The biaxial strain in its plane is varied until the minimum direct gap of WSeS (single layer) lies within 0.030 eV of 1.844 eV. The minimum direct gap is obtained with PBE in SIESTA. Only the settings -2, -1, 0, +1 and +2 % are available for calculation.

The first run, at 0 %, gives 1.713 eV. The result is below the target. A second run at −2 % is needed to find the direction. It gives 1.994 eV.

A straight line through the last two runs reaches the target at about −0.9 %. The nearest available setting is −1 %, which gives 1.848 eV. This run at −1 % gives 1.848 eV, which meets the target of 1.844 eV. The search took three runs.